### Biaxial strain in the (110) plane needed to reach a target mean nearest-neighbour distance in GaN (rock salt)

At which biaxial strain in the (110) plane does the mean nearest-neighbour distance of GaN (rock salt) reach 2.0825 Å, within 0.0030 Å? This is answered here by calculations with HSE06 in the unnamed plane-wave code. For this question, results exist at -1.5, -0.75, 0, +0.75 and +1.5 % only.

Run one is made at 0 %. It gives 2.1045 Å. Because stretching a crystal usually moves its atoms apart, a result that is too high tells us which side to search on. The next run uses -0.75 % and gives 2.0887 Å.

Since the last step helped but fell short, we move further, to -1.5 %, where the value is 2.0729 Å. The target of 2.0825 Å lies between the results for -1.5 % and -0.75 %, which are neighbouring settings, but neither result is within the tolerance. The closer of the two is -0.75 %, at 2.0887 Å. A straight line between the two results reaches the target at about -1.04 %.